# Tuning the volume per atom of Si2GeN4 (Imma) by biaxial strain in the (001) plane

Using MACE-MPA-0 in MACE, we search for the biaxial strain in the (001) plane that gives Si2GeN4 (Imma) a volume per atom of 8.800 Å³, within 0.010 Å³. The settings available for the runs were -2.4, -1.6, -0.8 and 0 %, and no others.

We start at -2.4 %, which gives 8.708 Å³. The value so far is too low. Since stretching a crystal usually gives it more volume, the next setting should lie on the side that corrects this, so we try -0.8 %, which gives 8.895 Å³. A linear estimate from the last two runs puts the target near -1.61 %, so we run at -1.6 %, the closest setting available, and get 8.801 Å³. Since the result now agrees with the target within the tolerance, no further runs are needed.